### Share of Rh replaced by Sb needed for a chosen formation energy in Rh3Se8 (R-3)

At which share of Rh replaced by Sb does the formation energy of Rh3Se8 (R-3) reach -0.04 eV/atom, within 0.02 eV/atom? We answer this with PBEsol calculations in GPAW 26.7.0. We can only run the calculations at 0, 33.3, 66.7 and 100 %.

Starting at 0 % yields -0.43 eV/atom. After a first run at the end of the range that came out too low, only one direction is left. 33.3 % gives -0.27 eV/atom. From the last two runs, a straight line hits the target at roughly 81 %. At 66.7 %, the closest setting, the result is -0.15 eV/atom. A linear estimate from the last two runs points to about 97 %. We run the nearest setting, 100 %, and get -0.05 eV/atom. The value is close enough. The search ends after four runs.